Using LDA in FLEUR, we search for the biaxial strain in the (0001) plane that gives TiSe2 (CdI2 type) a Fermi velocity of 3.78 ×10⁵ m/s, within 0.03 ×10⁵ m/s. The crystal structures had been relaxed with PBE+D3(BJ) before these calculations. The choice is limited to 0, +1, +2 and +3 %, because runs were possible only at these settings.

We start at 0 %, which gives 4.25 ×10⁵ m/s.

With the first run at the limit of the range and its value too high, only the settings on the far side were left to try. +2 % came next and gave 3.80 ×10⁵ m/s.

The difference from the target is within the tolerance, and the search was complete after two runs.